Search for the biaxial strain in the (010) plane that brings the density of Ba2SiO4 (Pnma) to 5.67 g/cm³, within 0.01 g/cm³. The values are calculated with PBEsol in VASP. The calculations can be done at -1.5, -0.75, 0, +0.75 and +1.5 % and at no other setting.

The search begins at 0 %, with a result of 5.57 g/cm³. Because stretching a crystal usually lowers its density and the current value is too low, the next setting to try is -0.75 %. This yields 5.62 g/cm³. By a linear estimate the target lies near -1.50 %. The nearest setting available is -1.5 %. Result: 5.67 g/cm³. That meets the tolerance, and the search stops after three runs.